### Search over strain along the line at right angles to a shortest lattice vector under uniaxial stress for a wanted electron affinity of WMoS4 (single layer)

This workflow looks for the strain along the line at right angles to a shortest lattice vector under uniaxial stress that brings the electron affinity of WMoS4 (single layer) to 3.82 eV, allowing a deviation of 0.01 eV, and answers the question with HSE06@PBE calculations in GPAW 26.7.0. Before these calculations, the crystal structures had been relaxed with a different method, r2SCAN. Calculations are limited to a fixed set of settings, namely -2, -1, 0, +1 and +2 %.

A first calculation at 0 % yields 3.77 eV.

As the result is too low and the direction of change is not yet known, the workflow tries -1 % next and obtains 3.71 eV.

Drawing a straight line through the two most recent results puts the target near +0.8 %, so the next run uses the closest available setting, +1 %, and obtains 3.82 eV.

The result is within the tolerance, so the workflow accepts it and stops the search.